Using GPAW 26.7.0 with HSE06@PBE, the workflow calculates the minimum direct gap of 11 crystals of two elements one by one until it finds a value of 3.3 eV, within 0.3 eV. Before these calculations, the crystal structures had been relaxed with a different method, LDA.

The following table lists the known mean atomic mass of each candidate.

\begin{tabular}{lr}
\hline
candidate & mean atomic mass (u) \\
\hline
GaP (zinc blende) & 50.3 \\
Li3N (P6\_3/mmc) & 8.7 \\
ZnO (P4\_2/mnm) & 40.7 \\
Nb2O5 (I4/mmm) & 38.0 \\
MgF2 (Pa-3) & 20.8 \\
MgS (P6\_3mc) & 28.2 \\
ZrO2 (I4\_1/amd) & 41.1 \\
MgO (P6\_3/mmc) & 20.2 \\
BN (wurtzite) & 12.4 \\
Al2Te3 (Cc) & 87.4 \\
CdTe (zinc blende) & 120.0 \\
\hline
\end{tabular}

For crystals of two elements, a higher mean atomic mass has mostly been found together with a smaller minimum direct gap in earlier results. The search uses this to decide which candidate to calculate next.

1. Starting the search, MgS is calculated first and gives 4.6 eV.
2. With the last result too high, ZrO2 is chosen next for its higher mean atomic mass of 41.1 u. Its calculation gives 6.2 eV.
3. Contrary to the rule of thumb, ZrO2 lands further from the target, so the mean atomic mass cannot be the only factor. The search goes on. Since the result lies above the target, a crystal with a higher mean atomic mass is taken next: Al2Te3, at 87.4 u, which gives 2.1 eV.
4. The result falls short of the target, so the search moves to GaP, whose mean atomic mass of 50.3 u is lower. It gives 3.1 eV.

The calculation for GaP gives 3.1 eV, which meets the target. In total, four runs were needed.